Band gap of GaInN2 (Pmc2_1) as a function of strain along [010] under uniaxial stress

At which strain along [010] under uniaxial stress does GaInN2 (Pmc2_1) reach a band gap of 0.467 eV, within 0.006 eV? Runs with PBE+D4 in CP2K 2026.2 answer this. Structures were relaxed beforehand with PBEsol. Only -1.5, -0.75, 0, +0.75 and +1.5 % are open for calculation.

Run 1: 0 %, result 0.527 eV. Above target. One run does not show which way to go, so +0.75 % is tried next: 0.499 eV. Drawing a line through the last two results gives about +1.61 %. At +1.5 % the result is 0.468 eV. That meets the target of 0.467 eV within tolerance. Search closed after three runs.